### Screening of crystals that contain silicon for a target minimum direct gap

The task is to find, among 14 crystals that contain silicon, one with a minimum direct gap of 1.31 eV within 0.20 eV. Candidates are calculated one by one with LDA in FLEUR. The crystal structures were relaxed with PBEsol beforehand. The mean atomic mass of each candidate is already known:

```
candidate,mean atomic mass (u)
GeSiC2 (P6_3mc),31.2
OsSi (P2_13),109.2
Si3Ge (P-4m2),39.2
Si2PbC3 (P3m1),49.9
ZrSiO4 (Cmmm),30.6
SiO2 (I-42d),20.0
SiO2 (I4_1/amd),20.0
VCoSi (half-Heusler),46.0
SiC (R3m),20.0
Si3SnO8 (P2/m),27.6
HfSiC2 (P6_3mc),57.6
SnSiO4 (Cmmm),35.1
Si2SnC3 (P3m1),35.2
Si3SnO8 (Cmmm),27.6
```

Among crystals that contain silicon, a higher mean atomic mass has mostly gone with a smaller minimum direct gap in earlier results, and the search uses this as a guide. Starting with Si3SnO8 (P2/m), the result is 2.96 eV. Too high, so the search moves to a higher mean atomic mass. The choice is VCoSi, with 46.0 u, which gives 0.95 eV. Drawing a straight line through the last two results gives a mean atomic mass of about 42.7 u. Si3Ge, with 39.2 u, lies nearest and yields 0.54 eV. The rule of thumb fails for Si3Ge, whose result moved away from the target. The mean atomic mass does not settle the matter alone. Since the value lies below the target, ZrSiO4 is chosen next for its lower mean atomic mass of 30.6 u. It yields 1.33 eV. This crystal meets the target of 1.31 eV within the tolerance and is the one that was looked for.